This search covers 10 crystals that contain aluminium. It looks for a density of 9.5 g/cm³, within 0.2 g/cm³. Each run is a PBEsol calculation in CP2K for a single candidate.

The mean atomic mass is available for all candidates. The table shows it.

```
candidate    structure  mean atomic mass (u)
ScAlN2          P4/mmm                 24.99
Al2GaInAs3P       Amm2                 61.78
Sc2AlGaSe6          R3                 66.04
TaAlNiAg         F-43m                 93.62
Al2CuIr         P4/mmm                 77.43
AlGaIn2N4         P3m1                 47.80
AlSi2S6           C222                 30.61
Al2Cu           I4/mcm                 39.17
MgAl3GaCdO8        R3m                 29.67
AlRu         CsCl type                 64.03
```

Earlier results cover crystals that contain aluminium. Within this group, the density is mostly higher when the mean atomic mass is higher. This trend guides the next choice. Run 1: ScAlN2. Result: 4.1 g/cm³. Since the value is too low, Sc2AlGaSe6 follows. Its mean atomic mass of 66.04 u is higher. The calculation gives 4.8 g/cm³. The result falls short. The search moves to a higher mean atomic mass. The candidate is TaAlNiAg, at 93.62 u. The result is 10.4 g/cm³. Too high. The next pick is Al2CuIr, whose mean atomic mass is lower, at 77.43 u. It gives 9.6 g/cm³. This crystal matches the target of 9.5 g/cm³. The search is complete after four runs.